Crystals that contain sulfur: selection by density

The question addressed was which of 16 crystals that contain sulfur would have a density of 7.221 g/cm³ with a tolerance of 0.200 g/cm³. Calculations with PBE+D3 in VASP 6.6.1 were performed on one candidate at a time. Values of the mean atomic mass, already known for every candidate, are given in the table below.

```
candidate  structure  mean atomic mass (u)
Li2GePbS4        I-4                 52.74
Ga4Te2SeS       P3m1                 80.64
Cu2ZnSnS4        I-4                 54.93
BiHS          P4/nmm                 80.68
In2SeS           R3m                 85.17
In2SeS         P-6m2                 85.17
In4Se3S         P3m1                 91.03
AgBiS2          R-3m                 95.24
MgGeCS          Pmm2                 35.25
CdS         wurtzite                 72.23
SrS        rock salt                 59.84
BaS        rock salt                 84.70
Rb2S        P6_3/mmc                 67.67
SnS2       CdI2 type                 60.94
Al4Se3S         P3m1                 47.11
Zn2SeS         P-4m2                 60.45
```

Among crystals that contain sulfur, a higher mean atomic mass had been found mostly to go with a higher density in earlier results. The search made use of this trend.

Rb2S was calculated first, and its density was found to be 3.374 g/cm³. To raise the result, a candidate with a higher mean atomic mass was selected, namely AgBiS2 (95.24 u). It gave 7.199 g/cm³. This crystal satisfied the requirement of 7.221 g/cm³, and the search closed after two runs.